Among 10 cadmium-doped crystals, the one with a substitution energy of 1.65 eV, within 0.30 eV, is sought. The substitution energy is calculated for one candidate at a time with r2SCAN in the unnamed plane-wave code.

The change in volume per atom of each candidate, known from earlier calculations, is listed in the following table.

| candidate | crystal structure | defect | change in volume (%) |
|---|---|---|---|
| Al2GaN3 | P3m1 | Cd-doped, cell of 48 atoms | 1.90 |
| ScGaInSb3 | I4mm | Cd-doped, cell of 30 atoms | −0.47 |
| Si3N4 | P31c | Cd-doped, cell of 28 atoms | 5.35 |
| AlPd | CsCl type | Cd-doped, cell of 32 atoms | 1.30 |
| Ti3In | P6_3/mmc | Cd-doped, cell of 24 atoms | −0.17 |
| TiAlCu2 | Heusler | Cd-doped, cell of 32 atoms | 1.05 |
| AlAgO2 | Pna2_1 | Cd-doped, cell of 32 atoms | 2.68 |
| AlIn5AsP5 | P3m1 | Cd-doped, cell of 48 atoms | 0.73 |
| Al7Si | P4/mmm | Cd-doped, cell of 64 atoms | 0.89 |
| ScInSi2O7 | C2 | Cd-doped, cell of 44 atoms | 0.81 |

The choice of the next candidate was guided by earlier results for cadmium-doped crystals, according to which the substitution energy mostly rises with the change in volume per atom.

The calculation for Cd-doped AlAgO2, chosen as the first candidate, gives 7.28 eV. A crystal with a smaller change in volume per atom is required because the result lies above the target. Cd-doped Ti3In, with a change in volume per atom of −0.17 %, is calculated next and gives 0.95 eV. Assuming a linear relation between the last two points, the target corresponds to a change in volume per atom of roughly 0.15 %. Among the candidates left, Cd-doped AlIn5AsP5 is closest at 0.73 %, and it yields 1.56 eV. This is within the tolerance of the target, 1.65 eV, and this crystal is therefore identified as the one sought. The search ended after three runs.